The question is simple: for which pressure does the lattice parameter c of K2TiMoO6 (P4/mmm) come to 7.65 Å, within a margin of 0.01 Å? Calculations with PBEsol in Quantum ESPRESSO supply the answer. The calculations can only be run at a fixed set of settings, however: 0, 5, 10, 15 and 20 GPa.

The opening run is made at 0 GPa and returns 7.87 Å.

Because pressure usually shortens the lattice parameters, a value that is too high points towards 10 GPa. Running that setting yields 7.71 Å.

The linear estimate from the two latest runs is about 13.7 GPa. Running at 15 GPa, the nearest possible setting, gives 7.65 Å.

The result is within the tolerance, so the search finishes after three runs.